Of 14 films that contain cobalt, which reaches a net spin moment per atom of 0.646 μB (tolerance 0.070 μB)? Each candidate is calculated in turn with PBEsol in Quantum ESPRESSO 7.5. Known density of states near the Fermi level per candidate, taken from previous calculations:

```
candidate        crystal structure                     film  DOS within 0.2 eV of the Fermi level (states/eV per atom)
CoCu2(11-20)             CdI2 type                    3.7 Å                                                       0.92
MgCo2O3(001)                     –  12 Å, Mg at the surface                                                       1.00
Fe2CoNi(110)                P4/mmm                    4.1 Å                                                       0.74
Co3Ir2(0001)                     –  10 Å, Ir at the surface                                                       1.06
FeCoNi(010)                   Imm2                    5.3 Å                                                       1.21
Co2Cu3(001)                   Immm                    6.1 Å                                                       0.86
Co3Pd(110)                    Pmmm                    4.1 Å                                                       1.05
AlCo2Cu3(11-20)                  –   7 Å, Al at the surface                                                       0.83
CoAg(10-10)              NiAs type                    6.9 Å                                                       0.87
CoNi(001)                    Fd-3m                    5.2 Å                                                       1.44
Co3B(001)                     Pnma                    6.5 Å                                                       1.15
LaCoCuGe2(100)               I-4m2                    6.2 Å                                                       0.69
Al4CoPtRu2(110)             P4/mmm                    4.2 Å                                                       1.06
SrCo2P2(101)                I4/mmm                    7.1 Å                                                       0.51
```

Among films that contain cobalt, those with a higher density of states near the Fermi level have mostly had a larger net spin moment per atom in earlier results. The choice follows this trend.

Starting with AlCo2Cu3(11-20), the net spin moment per atom comes out as 0.432 μB. Since the value is below the target, CoCu2(11-20) follows, with its higher density of states near the Fermi level of 0.92 states/eV per atom. It gives 0.639 μB. This crystal is the one sought. Search complete.